# Finding a crystal of the right ionisation energy among films with (11-20) faces that contain sulfur

Which of the 14 films with (11-20) faces that contain sulfur has an ionisation energy of 6.20 eV, within 0.07 eV? We calculate the ionisation energy of one candidate after another with PBE in VASP 6.6.1. The crystal structures had been relaxed beforehand with a different method, PBEsol. Earlier calculations provide the band gap for each of the candidates, which we collect in the table below.

| candidate | crystal structure | film | band gap (eV) |
|---|---|---|---|
| ZnS(11-20) | wurtzite | 7.6 Å | 2.8 |
| Cd2SeS(11-20) | P3m1 | 4.2 Å | 2.3 |
| CdS(11-20) | NiAs type | 11.5 Å | 1.3 |
| InTlS2(11-20) | R-3m | 7.7 Å | 1.1 |
| Cd5TeSeS3(11-20) | R3m | 8.5 Å | 1.4 |
| LiGaS2(11-20) | P3m1 | 15.2 Å | 1.4 |
| Pb5Te2S3(11-20) | R-3m | 8.6 Å | 1.0 |
| KBiS2(11-20) | R-3m | 12.3 Å | 1.8 |
| Ge2SnS3(11-20) | P3m1 | 7.7 Å | 0.9 |
| AlTlSeS(11-20) | R3m | 7.3 Å | 1.2 |
| SnPbSeS(11-20) | R3m | 8.4 Å | 0.9 |
| Be3CdSeS3(11-20) | R3m | 9.0 Å | 1.8 |
| AgBiS2(11-20) | R-3m | 8.0 Å | 0.8 |
| Sc2CS(11-20) | P3m1 | 5.6 Å | 1.0 |

For films with (11-20) faces that contain sulfur, earlier results indicate that the band gap and the ionisation energy mostly rise together, with a larger band gap going with a higher ionisation energy. We let this guide the search. The first candidate is AgBiS2(11-20), whose ionisation energy comes out at 4.65 eV. The value is too low. A larger band gap should help, so we take KBiS2(11-20), whose band gap is 1.8 eV, and obtain 4.43 eV. The result for KBiS2(11-20) moved away from the target, against the rule of thumb, so the band gap is not all that counts. The search continues nonetheless. Since the result is below the target, we turn to a crystal with a larger band gap, namely ZnS(11-20) (2.8 eV). It gives 6.18 eV. This crystal satisfies the target of 6.20 eV, which ends the search.